### Dependence of the minimum direct gap of CuSbS2 (Pnma) on strain along [001] under uniaxial stress

The question is at which strain along [001] under uniaxial stress the minimum direct gap of CuSbS2 (Pnma) comes to 1.78 eV to within 0.01 eV. It is answered by calculations with HSE06 in VASP. Geometries were taken from a prior relaxation with PBEsol. The available settings are limited to -0.5, 0, +0.5 and +1 %, and each run uses one of these.

Run 1, at +1 %, gives 1.91 eV.
The first run used an end setting of the range and its result was too high, so only settings on one side remain. The next is 0 %, which gives 1.81 eV.
Drawing a straight line through the two latest results puts the target near −0.30 %, so the next run is at −0.5 %. It gives 1.78 eV.
The result agrees with the target of 1.78 eV to within the tolerance, so the search is complete after three runs.